This part asks at which pressure the mean nearest-neighbour distance of ScNbO4 (P-4m2) comes to 1.9963 Å, with a tolerance of 0.0008 Å. To answer this, calculations were run with PBEsol in VASP. No settings other than 0, 5, 10 and 20 GPa can be used in the calculations.

A first run is made at 0 GPa, and it gives 2.0056 Å. The current result is too high. From physics it is known that pressure usually brings the atoms closer together. Following this, the next run used 5 GPa and gave 2.0009 Å.

A straight line through the last two runs reaches the target at about 9.9 GPa. The nearest setting available is 10 GPa, which gives 1.9965 Å. The result is within the tolerance, so the search is complete after three runs.

To make the steps easier to follow, every run described above is listed in the table below in the order it was made.

```
pressure (GPa)	mean nearest-neighbour distance (Å)
0	2.0056
5	2.0009
10	1.9965
```